This entry follows a search through 12 crystals that contain sulfur for a volume per atom of 19.111 Å³, within 0.300 Å³. Each candidate is calculated in turn with rev-vdW-DF2, using VASP. For each candidate, the mean atomic mass is already available:

```
candidate         mean atomic mass (u)
AlGe2SbS5 (P3m1)                 50.48
ZrHfTe2S2 (P2/m)                 98.17
GeBi2S4 (R-3m)                   88.40
Ge2TeS (R3m)                     76.23
TiWSe2S2 (P3m1)                  75.63
VS2 (P6_3/mmc)                   38.35
PbSnS2 (Cm)                      97.51
WMo3Te4S4 (P3m1)                 92.53
Zn3CdS4 (P4mm)                   54.60
In6TeSe2S3 (Cm)                  89.22
Zr4Se5S3 (Cm)                    71.33
Hf2PtS6 (C2/m)                   82.71
```

Since earlier results for crystals that contain sulfur show a higher mean atomic mass mostly going with a larger volume per atom, the search follows that pattern when choosing candidates.

We start with ZrHfTe2S2, which gives 26.321 Å³.

That is too high, so next comes a crystal with a lower mean atomic mass: AlGe2SbS5, at 50.48 u. It gives 20.512 Å³.

Going by a linear estimate through the last two results, the target needs a mean atomic mass of about 38.98 u. Next is VS2, closest at 38.35 u, which gives 17.042 Å³.

This search comes up empty. The results from three runs and the selection rule put the wanted mean atomic mass between 38.35 u and 50.48 u, and no remaining candidate has a value in that span. For reference, the closest was AlGe2SbS5 at 20.512 Å³.